We want the biaxial strain in the (001) plane at which the Fermi velocity of ZrHfN2 (P4/mmm) comes to 9.78 ×10⁵ m/s, give or take 0.01 ×10⁵ m/s, and we are finding it with PW91 in Quantum ESPRESSO. For now, the set of settings we can run is limited to -0.8, 0, +0.8 and +1.6 %.

First up is the run at +0.8 %, which gives 9.69 ×10⁵ m/s. That is too low, and one run doesn't tell us which way to go, so we tried +1.6 % next. It gives 9.61 ×10⁵ m/s. The linear estimate from the two most recent runs is about -0.10 %, so we went to the nearest available setting, 0 %. That gives 9.78 ×10⁵ m/s. With that inside the tolerance, we can stop. The search used three runs altogether.

All runs from this round are collected below, oldest first.

| strain (%) | mean Fermi velocity (×10⁵ m/s) |
|---|---|
| 0.8 | 9.69 |
| 1.6 | 9.61 |
| 0 | 9.78 |